The aim was a Fermi velocity of 5.48 ×10⁵ m/s for CdTe (rock salt), within 0.01 ×10⁵ m/s, by varying the biaxial strain in the (111) plane. Calculations used vdW-DF3-opt2 in Quantum ESPRESSO. Only -1.5, -0.75, 0, +0.75 and +1.5 % are available as settings for the runs.

A first calculation at 0 % yields 5.59 ×10⁵ m/s. The value exceeds the target. A second run at -1.5 % gives 5.64 ×10⁵ m/s. Since the result moved away from the target, we tried +0.75 % instead. It gives 5.53 ×10⁵ m/s. A straight line through the last two runs points to about +1.77 %. The run at +1.5 %, the nearest setting, gives 5.48 ×10⁵ m/s. This is within the tolerance, and the search ends.